**A screen of tin-doped crystals by substitution energy**

This page records a search among 14 tin-doped crystals for a substitution energy of 2.580 eV (tolerance 0.100 eV). Each candidate was calculated individually with PET-OMat-S as implemented in UPET.

The following table lists the change in volume per atom of each candidate, taken from earlier calculations.

<table>
<tr><th>candidate</th><th>crystal structure</th><th>defect</th><th>change in volume (%)</th></tr>
<tr><td>Ga7Sb6As</td><td>R3m</td><td>Sn-doped, cell of 42 atoms</td><td>-0.044</td></tr>
<tr><td>NiS2</td><td>Pa-3</td><td>Sn-doped, cell of 24 atoms</td><td>6.979</td></tr>
<tr><td>GaBSb2</td><td>R3m</td><td>Sn-doped, cell of 28 atoms</td><td>-0.575</td></tr>
<tr><td>Al2GaN3</td><td>P3m1</td><td>Sn-doped, cell of 24 atoms</td><td>2.323</td></tr>
<tr><td>ZrHfTiN3</td><td>P3m1</td><td>Sn-doped, cell of 24 atoms</td><td>1.440</td></tr>
<tr><td>Al3GaSb2AsP</td><td>Pm</td><td>Sn-doped, cell of 32 atoms</td><td>0.186</td></tr>
<tr><td>GaCuI4</td><td>I-4</td><td>Sn-doped, cell of 30 atoms</td><td>3.653</td></tr>
<tr><td>Sc2AlGaO6</td><td>R3</td><td>Sn-doped, cell of 40 atoms</td><td>1.377</td></tr>
<tr><td>LiAlS2</td><td>R3m</td><td>Sn-doped, cell of 28 atoms</td><td>3.670</td></tr>
<tr><td>Ga5InAs3P3</td><td>Pm</td><td>Sn-doped, cell of 24 atoms</td><td>3.360</td></tr>
<tr><td>Au4PbBi</td><td>I-4m2</td><td>Sn-doped, −0.8% biaxial strain in the (001) plane, cell of 24 atoms</td><td>-0.411</td></tr>
<tr><td>Ga3Sb2As</td><td>I-4m2</td><td>Sn-doped, cell of 30 atoms</td><td>1.292</td></tr>
<tr><td>In6SbAs2P3</td><td>P31m</td><td>Sn-doped, cell of 36 atoms</td><td>0.351</td></tr>
<tr><td>CaMg2Bi2</td><td>P-3m1</td><td>Sn-doped, cell of 30 atoms</td><td>-0.393</td></tr>
</table>

Within tin-doped crystals, the change in volume per atom and the substitution energy have mostly risen together in earlier results, those with a larger change in volume per atom having a higher substitution energy. The next candidate is chosen accordingly.

A first calculation on Sn-doped Al3GaSb2AsP yields 1.027 eV. The value lies below the target. Sn-doped Al2GaN3, whose change in volume per atom is larger at 2.323 %, is therefore calculated next and gives 2.528 eV. The result falls within the tolerance, so this crystal is the one that was looked for, and the search ends after two runs.